Goal: a gap between filled and empty levels of 0.573 eV, within 0.080 eV, among 15 palladium-doped crystals. Candidates are calculated singly with r2SCAN in the unnamed plane-wave code.

Previous calculations supply the distance to the site's neighbours for all candidates. They are collected in the following table.

```
candidate	crystal structure	defect	mean distance to neighbours (Å)
CuAgHgSnTe4	I-4	Pd-doped, cell of 40 atoms	2.6167
MgCu2GeTe4	I-42m	Pd-doped, cell of 32 atoms	2.6277
CdTe	zinc blende	Pd-doped, cell of 32 atoms	2.6500
HgS	zinc blende	Pd-doped, cell of 32 atoms	2.3907
TiO2	I4_1/amd	Pd-doped, cell of 30 atoms	1.9823
Ta2O5	Cmmm	Pd-doped, cell of 28 atoms	1.9634
Ge	diamond	Pd-doped, cell of 54 atoms	2.4189
CuPN2	I-42d	Pd-doped, cell of 64 atoms	2.1999
SiC	P6_3mc	Pd-doped, cell of 48 atoms	2.0692
CaF2	fluorite	Pd-doped, cell of 24 atoms	2.3481
SnS2	Fd-3m	Pd-doped, cell of 24 atoms	2.4119
Si3N4	P31c	Pd-doped, cell of 28 atoms	1.9894
CdS	zinc blende	Pd-doped, cell of 32 atoms	2.4249
ZnS	wurtzite	Pd-doped, cell of 36 atoms	2.4058
SiO2	P4_12_12	Pd-doped, cell of 24 atoms	1.9081
```

Among palladium-doped crystals, a larger distance to the site's neighbours mostly goes with a smaller gap between filled and empty levels, as earlier results show. The search uses this to pick candidates. Starting with Pd-doped MgCu2GeTe4, the gap between filled and empty levels comes out as 0.000 eV. The value falls short of the target. A crystal with a smaller distance to the site's neighbours is next, Pd-doped Ge with 2.4189 Å, and it gives 0.000 eV. Below the target: the next choice is Pd-doped CuPN2, with a smaller distance to the site's neighbours of 2.1999 Å, giving 0.608 eV. This is the crystal sought. It was found after three runs.